I want the share of Ga replaced by In at which the mean nearest-neighbour distance of Sc3Al3Ga5BN12 (P31m) reaches 1.9042 Å, within 0.0030 Å. I calculate it with r2SCAN in the unnamed plane-wave code. The available settings are 0, 40, 60, 80 and 100 %, and nothing in between.

I start at 100 %. It gives 1.9280 Å. I started at one end of the available settings and the value was too high. Every remaining setting lies on one side. With 80 % the value is 1.9168 Å.

From a straight line through the last two runs: about 57 %. Next run at 60 %, the closest I can use. Result: 1.9063 Å. Done. 60 % gives 1.9063 Å, close enough to 1.9042 Å.